## Searching among crystals of space group F222 that contain germanium for a given formation energy

Which of 8 crystals of space group F222 that contain germanium has a formation energy of -0.58 eV/atom, within 0.01 eV/atom? The formation energy is calculated for one candidate at a time with PBEsol in the unnamed code.

The table below gives the mean atomic mass of every candidate, which is known in advance.

| candidate | mean atomic mass (u) |
|---|---|
| WSiGe | 94.9 |
| TiSiGe | 49.5 |
| MoSiGe | 65.6 |
| ZrNbGe4 | 79.1 |
| TaSiGe | 93.9 |
| HfNbGe4 | 93.7 |
| TiTaSi2Ge2 | 71.7 |
| TiNbGe4 | 71.9 |

Among crystals of space group F222 that contain germanium, a higher mean atomic mass has mostly gone with a higher formation energy in earlier results, and the search uses this as a guide. The first candidate is HfNbGe4, with a formation energy of -0.48 eV/atom. That is too high, so a crystal with a lower mean atomic mass comes next: ZrNbGe4, whose mean atomic mass is 79.1 u. It gives -0.53 eV/atom. On a straight line through the two latest results, the target corresponds to a mean atomic mass near 64.5 u. Next is MoSiGe, the closest of those left at 65.6 u. It gives -0.31 eV/atom. This step, to MoSiGe, went against the rule of thumb and away from the target. The mean atomic mass is therefore not everything, and the search continues. Since the value is too high, the search turns to a lower mean atomic mass, choosing TiSiGe (49.5 u). It gives -0.58 eV/atom. That matches the target of -0.58 eV/atom, and the search stops with this crystal.